## Tuning Sr2AgO4 (I4/mmm) to a chosen volume per atom by varying the strain along [100] under uniaxial stress

We want to find the strain along [100] under uniaxial stress that brings the volume per atom of Sr2AgO4 (I4/mmm) to 15.241 Å³, give or take 0.008 Å³, using PBE in SIESTA. Runs can be done at 0, +0.5, +1 and +1.5 %, but not at any setting in between or beyond.

The search begins at +1 %, with a result of 15.296 Å³.

Physics helps here: stretching a crystal usually gives it more volume. As the current value is too high, we move to +0.5 %. The result is 15.243 Å³. That meets the target of 15.241 Å³. The search is complete after two runs.